**SiGe (P-6m2): which biaxial strain in the (0001) plane gave the strain normal to the plane we were after**

We wanted to find the biaxial strain in the (0001) plane at which SiGe (P-6m2) had a strain normal to the plane of −0.8 %, give or take 0.1 %. For that we ran MACE-MPA-0 in MACE. Only the settings -1.6, -0.8, +0.8 and +1.6 % are admissible for the calculations.

The first run, at −1.6 %, gave 0.8 %. At this point the value was too high. We knew that a crystal that is stretched in a plane usually gets thinner across it, so we moved to −0.8 %, which gave 0.4 %. Going by a straight line through the two latest results, the target sat at roughly +1.60 %. The closest setting on offer was +1.6 %, which came out at −0.7 %. This result was close enough to the target of −0.8 %, and the search ended after three runs.